Candidates for a target volume per atom among crystals of space group I4mm

Among 9 crystals of space group I4mm, one with a volume per atom of 25.3 Å³, within 0.4 Å³, is sought. Calculations use rVV10 in the unnamed code, one candidate per run. The table below gives the mean atomic mass of every candidate, which is known beforehand.

| candidate | mean atomic mass (u) |
|---|---|
| CdGePb2O4 | 82.93 |
| Ga4BiSb3 | 106.64 |
| HfPtPbO4 | 92.11 |
| CdPdSb3 | 116.82 |
| Cd3NiO4 | 57.49 |
| Zr4Ti4Ag3Hg | 90.05 |
| CdPtSb3 | 134.55 |
| CdNiSb3 | 107.28 |
| Cd3PbO4 | 76.05 |

Among crystals of space group I4mm, mean atomic mass and volume per atom mostly rise together in earlier results: a higher mean atomic mass goes with a larger volume per atom. The search uses this. Starting with Cd3NiO4, the calculated volume per atom is 12.9 Å³. The result is below the target, so the next candidate has a higher mean atomic mass: CdNiSb3, at 107.28 u. It gives 25.4 Å³. The target of 25.3 Å³ is met by this crystal, and the search stops here.